Setting the pressure to get the target lattice parameter a for CaClF (P4/nmm)

I wanted to find the pressure at which CaClF (P4/nmm) has a lattice parameter a of 3.8120 Å (tolerance 0.0070 Å), so I ran VASP 6.6.1 with PBEsol at several settings. Any run I do has to be at one of 0, 2.5, 5 and 10 GPa, as no other settings are possible.

The first calculation was at 0 GPa. It came out at 3.8515 Å.

The value so far was too high. Since pressure usually shortens the lattice parameters, I knew which side to go to, and the next run at 5 GPa gave 3.7737 Å.

A straight line through the last two runs reaches the target at about 2.5 GPa. The nearest setting I could use was 2.5 GPa, and it gave 3.8115 Å.

That meets the target: at 2.5 GPa the value is 3.8115 Å. It took three runs in all.